Calculations with r2SCAN in the unnamed code are made for one candidate at a time to find which of 11 crystals of space group Pnnm has an electronic permittivity of 9.1 to within 0.2. The minimum direct gap of each candidate is known from earlier calculations and is listed below.

| candidate | minimum direct gap (eV) |
|---|---|
| AlSe | 1.9 |
| InS | 2.1 |
| Bi2SO2 | 1.6 |
| Mg2C3 | 3.0 |
| CaI2 | 4.0 |
| SrCl2 | 6.1 |
| AlS | 2.2 |
| GaS | 2.4 |
| GaSe | 1.9 |
| CN | 5.0 |
| InSe | 1.7 |

Among crystals of space group Pnnm, a larger minimum direct gap has mostly gone with a lower electronic permittivity in earlier results, and the search uses this to choose the next candidate.

The first candidate is GaS. Its electronic permittivity comes out as 6.3. The value falls short of the target. Next is Bi2SO2, which has a smaller minimum direct gap (1.6 eV). Result: 9.2. That matches the target of 9.1, so this crystal is the one sought. The search is complete after two runs.